Which of 10 crystals that contain aluminium has an elastic constant C11 of 252 GPa, within 10 GPa? The elastic constant C11 is calculated with PET-OMat-S in UPET, one candidate at a time. The table below lists the candidates together with their formation energy, as obtained in earlier calculations.

```
candidate	structure	formation energy (eV/atom)
TiNbAl2Ru4	P4/mmm	-0.695
Al4GaInSb6	P3m1	-0.130
ScAlGa2N4	R3m	-0.784
AlGa3Sb2As2	P3m1	-0.208
Hf4AlN3	P6_3/mmc	-1.469
Al2NiRu	P4/mmm	-0.686
ZrAl2Cu	P4/nmm	-0.314
AlCoAgIr	F-43m	-0.003
AlGaNiRu	P4mm	-0.516
Al6Pt3Ir	P3m1	-0.953
```

In crystals that contain aluminium, as earlier calculations show, a higher formation energy mostly coincides with a lower elastic constant C11. The search takes this tendency as its guide.

Beginning with TiNbAl2Ru4, the elastic constant C11 is found to be 343 GPa.

Since the value is too high, the next candidate should have a higher formation energy. ZrAl2Cu, with -0.314 eV/atom, gives 152 GPa.

Linear estimation gives a formation energy of about -0.513 eV/atom for the target. Among the candidates left, AlGaNiRu lies nearest at -0.516 eV/atom, and its result is 247 GPa.

With this value close to 252 GPa, the search has found its crystal after three runs.